**Selection of crystals that contain indium by mean nearest-neighbour distance**

Which of 13 crystals that contain indium has a mean nearest-neighbour distance of 2.09 Å, to within 0.03 Å? To answer this, the mean nearest-neighbour distance is calculated for individual candidates in turn, using LDA in CP2K 2026.2.

The mean atomic mass of each candidate is already known and is listed below.

<table>
<tr><th>candidate</th><th>structure</th><th>mean atomic mass (u)</th></tr>
<tr><td>GaIn4N5</td><td>Imm2</td><td>59.90</td></tr>
<tr><td>GaIn2N3</td><td>P3m1</td><td>56.90</td></tr>
<tr><td>InGe2SbTe5</td><td>P3m1</td><td>113.32</td></tr>
<tr><td>GaIn3SbP3</td><td>Pm</td><td>78.61</td></tr>
<tr><td>YAlInN3</td><td>I4mm</td><td>45.45</td></tr>
<tr><td>AlIn4P5</td><td>R3m</td><td>64.11</td></tr>
<tr><td>Al5InSb5As</td><td>Pm</td><td>77.79</td></tr>
<tr><td>GaInAsN</td><td>P3m1</td><td>68.37</td></tr>
<tr><td>AlInSbN</td><td>Cm</td><td>69.39</td></tr>
<tr><td>KIn9Ni2</td><td>P6/mmm</td><td>99.16</td></tr>
<tr><td>In2GeTe4</td><td>R-3m</td><td>116.10</td></tr>
<tr><td>In2BrClO2</td><td>Pmm2</td><td>62.83</td></tr>
<tr><td>InGe</td><td>zinc blende</td><td>93.72</td></tr>
</table>

For crystals that contain indium, earlier results indicate that the mean nearest-neighbour distance is mostly larger where the mean atomic mass is higher. This trend is used to select the next candidate. For KIn9Ni2, the first candidate, the calculated mean nearest-neighbour distance is 2.76 Å. With the result too high, a candidate with a lower mean atomic mass is selected, namely GaIn2N3 at 56.90 u. It yields 2.04 Å. From a straight line through the previous two results, the target should lie at a mean atomic mass of about 59.83 u. The nearest remaining crystal, GaIn4N5 at 59.90 u, gives 2.06 Å. This is the crystal that was sought, and the search ends.